### Matching a target minimum direct gap within a set of crystals of two elements

The 10 candidates are crystals of two elements, and the aim is a minimum direct gap of 1.90 eV within 0.09 eV. Calculations use HSEsol in VASP 6.6.1, one candidate per run. The crystal structures had been relaxed with a different method, r2SCAN+D3(BJ), before these calculations. Listed below is the mean atomic mass of each candidate, known beforehand.

```
candidate         mean atomic mass (u)
GaTe (C2/m)                       98.7
InSe (R3m)                        96.9
ZrSe2 (P2_1/c)                    83.1
GaSe (C2/m)                       74.3
SnO (Pmn2_1)                      67.4
V2O5 (P2_1/m)                     26.0
ZrS2 (CdI2 type)                  51.8
PCl5 (P4/nmm)                     34.7
V2O5 (Pmmn)                       26.0
RuO4 (C2/c)                       33.0
```

Previous results for crystals of two elements indicate that a higher mean atomic mass mostly comes with a smaller minimum direct gap. Candidates were chosen with this in mind.

The first candidate is RuO4, with a minimum direct gap of 3.56 eV. Too high. Next comes InSe, whose mean atomic mass is higher (96.9 u). Result: 1.02 eV. Linear estimate: a mean atomic mass of about 74.8 u. Nearest remaining candidate: GaSe, at 74.3 u. Result: 2.02 eV. The last two results, joined by a straight line, point to a mean atomic mass of about 77.0 u. Nearest among those left is ZrSe2 (83.1 u), which gives 1.38 eV. No crystal was found after four runs. A mean atomic mass between 74.3 u and 83.1 u is indicated by the results and by the rule that guided the search. No untried candidate lies in this interval. The nearest value obtained was 2.02 eV, for GaSe.